Searching crystals that contain silver for one with the wanted Young's modulus

The question was which of these 12 crystals that contain silver reaches a Young's modulus of 140.7 GPa, give or take 4.0 GPa. I worked through them one by one with PBEsol in VASP 6.6.1. Earlier calculations give the formation energy for each candidate, as follows:

```
candidate            formation energy (eV/atom)
HfTiAg (I4mm)                             −0.09
InAgSe2 (P3m1)                            −0.30
GaInAg2Te4 (I-4)                          −0.22
Mg4AgPd3Sb4 (P-43m)                       −0.54
CsRbAgSbCl6 (F-43m)                       −1.32
Cs2AgSbCl6 (Fm-3m)                        −1.34
TlAgO2 (R-3m)                             −0.51
AgPdSn2 (P-3m1)                           −0.29
Ba2Ag2O3 (C2/m)                           −1.57
Na2Ag2TeSe (P4mm)                         −0.55
Li5AgI6 (P31m)                            −1.20
AgMo3 (Cmmm)                               0.23
```

From what we already know about crystals that contain silver, a higher Young's modulus usually comes with a higher formation energy. That guided the next pick.

I began with Na2Ag2TeSe and found a Young's modulus of 40.2 GPa. As the last result was too low, the search moved to a higher formation energy and took AgMo3 (0.23 eV/atom), giving 137.4 GPa. That makes this the crystal I was after, matching 140.7 GPa closely enough.